Runs with rev-vdW-DF2 in CP2K 2026.2 are used to find the biaxial strain in the (010) plane at which NaLaZr2O6 (Pmma) reaches a band gap of 3.35 eV. A deviation of up to 0.01 eV is accepted. Structure relaxation was done separately, with r2SCAN. The settings available for runs are 0, +1.2, +2.4 and +3.6 %, and no others.

A run at 0 % comes first. It gives 3.61 eV. The first run at an extreme setting gave a value that was too high. This leaves settings on one side only. We therefore try +1.2 %. The result is 3.55 eV. The last step went the right way but not far enough. The next run goes further, to +2.4 %. It gives 3.47 eV. A straight line through the two latest points suggests +4.2 %. Running at +3.6 %, as close as the settings allow, gives 3.35 eV. This result meets the target. The search stops after four runs.

Here are the runs described above, listed in the order made.

| strain (%) | band gap (eV) |
|---|---|
| 0 | 3.61 |
| 1.2 | 3.55 |
| 2.4 | 3.47 |
| 3.6 | 3.35 |